Which of the 12 films that contain selenium reaches an ionisation energy of 6.06 eV, within 0.09 eV? To answer this, PBE calculations in CP2K are run for one candidate at a time. From earlier calculations, the band gaps of the candidates are as follows.

| candidate | crystal structure | film | band gap (eV) |
|---|---|---|---|
| GeSnTeSe(11-20) | R3m | 8.5 Å | 0.766 |
| Sb4Te5Se(010) | Cm | 8.5 Å | 0.858 |
| SnPbSeS(11-20) | R3m | 8.5 Å | 1.060 |
| Sc2SeC(11-20) | R3m | 11.4 Å | 1.073 |
| ZnHgSe2(10-10) | P6_3mc | 3.7 Å | 1.194 |
| LiInSe2(010) | Pna2_1 | 4.3 Å | 2.193 |
| PbSe(001) | rock salt | 15.4 Å | 0.676 |
| SrAgSeF(100) | P4/nmm | 10.5 Å | 0.661 |
| GaCuSe2(110) | I-42d | 5.9 Å | 0.737 |
| Cd3Se2S(110) | Cmc2_1 | 4.2 Å | 2.278 |
| Mg4TeSe3(11-20) | R3m | 4.3 Å | 2.750 |
| KAg3Se2(110) | C2/m | 8.5 Å | 1.864 |

Guiding the choice is a trend seen in earlier results for films that contain selenium, where a larger band gap mostly goes with a higher ionisation energy.

For GaCuSe2(110), the first candidate, the ionisation energy comes out as 5.37 eV.

With the result too low, ZnHgSe2(10-10) is chosen for its larger band gap of 1.194 eV. It yields 5.44 eV.

The value lies below the target, so the search turns to a larger band gap and takes KAg3Se2(110), at 1.864 eV. This gives 5.03 eV.

With KAg3Se2(110), the result moves away from the target, so the band gap cannot be all that matters. The search proceeds. With the result too low, Mg4TeSe3(11-20) is chosen for its larger band gap of 2.750 eV. It yields 6.02 eV.

With this result, the crystal sought has been found.